**Which of the crystals of four elements has the effective electron mass we are after?**

Using r2SCAN in the unnamed plane-wave code, we look for a crystal with an effective electron mass of 0.145 mₑ, within 0.010 mₑ, among 11 crystals of four elements. The candidates are calculated one by one.

For each candidate, the minimum direct gap is known from earlier calculations, as shown in the table.

```
candidate,structure,minimum direct gap (eV)
Al5AsP3N,R3m,0.41
Cd2SiSnP4,I-4,1.58
Ca4BiSbO,I4mm,1.53
CdPbTeSe,R3m,1.18
In2CdSiO6,R-3,2.03
SrCaHf2O6,Fm-3m,4.33
Mg5TeSe3S,Imm2,2.62
Cs2Sn2Br3Cl3,Pmm2,1.14
Al2GaIn2N5,R3m,1.09
SrSn2PbO6,Fm-3m,2.24
KLaTi2O6,Fm-3m,2.19
```

Earlier results tell us something useful here: among crystals of four elements, the effective electron mass is mostly larger when the minimum direct gap is larger. The choice of candidates follows this trend. For SrCaHf2O6, our first candidate, the calculation gives 0.507 mₑ. The value is too high, so we choose Cd2SiSnP4, which has a smaller minimum direct gap of 1.58 eV. The calculation gives 0.140 mₑ. We have found it: Cd2SiSnP4, with 0.140 mₑ, after two runs.